My aim was a crystal with a maximum lasting d-shell moment of 0.70 μB, within 0.07 μB, chosen from 14 crystals that contain strontium. I calculated each candidate's maximum lasting d-shell moment in turn with PBEsol+DMFT in w2dynamics 1.1.5 on the bands of Quantum ESPRESSO 7.5. The geometries were relaxed beforehand, using r2SCAN. The calculations assume a paramagnet at 600 K.

Earlier calculations already give the maximum instantaneous d-shell moment of each candidate, and I have collected them in the table below.

```
candidate   structure  max. instantaneous moment of a d shell (μB)
SrTiO3         P2_1/m                                         1.20
BaSrCuO3         Pmmn                                         0.90
SrNiGe3          I4mm                                         0.97
BaSrHfNbO6      F-43m                                         1.48
SrCu3O4        P4/mmm                                         0.93
SrRuO3         I4/mcm                                         1.85
SrCaCo8Sn4       I422                                         1.53
BaSrNi6O8        Immm                                         1.88
BaSrRu2O6        Imm2                                         1.83
Sr2LiRuO6        I4/m                                         1.75
SrPd2Ge2       I4/mmm                                         0.71
Sr2ZrRuO6        I4/m                                         2.04
SrCuPbO3         C2/c                                         0.70
Sr2VO4         I4/mmm                                         1.57
```

Earlier results for crystals that contain strontium show that those with a larger maximum instantaneous d-shell moment mostly have a larger maximum lasting d-shell moment, and I used this to guide my choice. I began with Sr2ZrRuO6 and got 1.69 μB. That is too high, so next comes a crystal with a smaller maximum instantaneous d-shell moment: BaSrHfNbO6, with 1.48 μB. It gives 0.37 μB. A straight line through the last two results puts the target at a maximum instantaneous d-shell moment of about 1.62 μB. Of the remaining candidates, Sr2VO4 comes nearest (1.57 μB), and it gives 0.68 μB. That value is what I was looking for, so the search ends with this crystal.